## Adjusting the share of Ga replaced by B to reach a set volume per atom in GaP (wurtzite)

We sought the share of Ga replaced by B at which the volume per atom of GaP (wurtzite) reaches 15.513 Å³ to within 0.400 Å³, using PBEsol+D3 calculations in GPAW 26.7.0. Runs are available at 0, 33.3, 50, 83.3 and 100 % and at no other settings.

The first calculation, at 100 %, gave 11.451 Å³.

An extreme setting was used for the first run, and its value fell short of the target. The remaining candidates therefore all lay to one side of it. Moving to 50 % gave 15.358 Å³. With this value inside the tolerance, the search was concluded.